Among 15 crystals of two elements, we looked for one with a maximum atomic spin moment of 4.3 μB, allowing 0.1 μB, and evaluated the candidates one by one with PW91 in GPAW. Each structure was first relaxed with PBE, and these calculations started from the result. Earlier calculations give the density of states near the Fermi level of each candidate, listed below.

```json
[
  {"candidate": "FeCo2", "structure": "I4/mmm", "DOS within 0.2 eV of the Fermi level (states/eV per atom)": 0.79},
  {"candidate": "FeS", "structure": "zinc blende", "DOS within 0.2 eV of the Fermi level (states/eV per atom)": 0.78},
  {"candidate": "FePd", "structure": "P4/mmm", "DOS within 0.2 eV of the Fermi level (states/eV per atom)": 0.69},
  {"candidate": "Fe7Co", "structure": "Cmmm", "DOS within 0.2 eV of the Fermi level (states/eV per atom)": 0.91},
  {"candidate": "Fe7Pt", "structure": "Cmmm", "DOS within 0.2 eV of the Fermi level (states/eV per atom)": 0.93},
  {"candidate": "FeNi", "structure": "P4/mmm", "DOS within 0.2 eV of the Fermi level (states/eV per atom)": 0.64},
  {"candidate": "VPt3", "structure": "I4/mmm", "DOS within 0.2 eV of the Fermi level (states/eV per atom)": 0.92},
  {"candidate": "FePt", "structure": "P4/mmm", "DOS within 0.2 eV of the Fermi level (states/eV per atom)": 0.67},
  {"candidate": "FePt2", "structure": "I4/mmm", "DOS within 0.2 eV of the Fermi level (states/eV per atom)": 0.71},
  {"candidate": "MnO", "structure": "rock salt", "DOS within 0.2 eV of the Fermi level (states/eV per atom)": 0.47},
  {"candidate": "FeCo", "structure": "WC type", "DOS within 0.2 eV of the Fermi level (states/eV per atom)": 1.59},
  {"candidate": "CrAu4", "structure": "I4/m", "DOS within 0.2 eV of the Fermi level (states/eV per atom)": 0.49},
  {"candidate": "MnSi", "structure": "P2_13", "DOS within 0.2 eV of the Fermi level (states/eV per atom)": 0.63},
  {"candidate": "MnMo", "structure": "R-3m", "DOS within 0.2 eV of the Fermi level (states/eV per atom)": 1.24},
  {"candidate": "ZrNi5", "structure": "F-43m", "DOS within 0.2 eV of the Fermi level (states/eV per atom)": 1.16}
]
```

Among crystals of two elements, a higher density of states near the Fermi level has mostly gone with a smaller maximum atomic spin moment in earlier results, and this guides which candidate to try. The first candidate is FePt, whose maximum atomic spin moment comes out as 2.9 μB. The result is under the target, so the next choice was MnO, with its lower density of states near the Fermi level of 0.47 states/eV per atom. It gives 4.2 μB. This is within the tolerance, so the crystal sought has been found after two runs.